This search looks for the biaxial strain in the (0001) plane that gives ZnTe (wurtzite) a band gap of 1.229 eV, within 0.009 eV. Each run is a calculation with PBEsol in VASP 6.6.1. The calculations could be run only at -1.2, 0, +1.2 and +2.4 %.

At 0 %, the first calculation yields 1.266 eV. Too high, then. One point alone does not reveal the direction, so the next run is at -1.2 %. It returns 1.280 eV. Drawing a straight line through the last two results points to about +3.2 %. The closest setting we can use is +2.4 %. It gives 1.094 eV. Between 0 % and +2.4 %, the value crosses the target. The next step is +1.2 %, within that interval. It returns 1.230 eV. That is within the tolerance, so the search ends here. Between the runs, an interpolation puts exactly 1.229 eV at about +1.21 %.